At which share of Ge replaced by Si does the formation energy of AlMoGe (P3_212) reach −0.27 eV/atom, within 0.01 eV/atom? Calculations with r2SCAN in VASP answer this. The available settings are 0, 33.3, 66.7 and 100 %. No others can be used.

At 66.7 %, the first run yields −0.36 eV/atom. The value is too low. A single run gives no direction, so we try 33.3 %. The result is −0.31 eV/atom.

By a linear estimate from the last two runs, the target lies near 7 %. The closest setting is 0 %. Its result is −0.27 eV/atom. The result lies within the tolerance. No further runs are needed.

The table below lists all runs in the order they were made.

```
share replaced (%),formation energy (eV/atom)
66.7,-0.36
33.3,-0.31
0,-0.27
```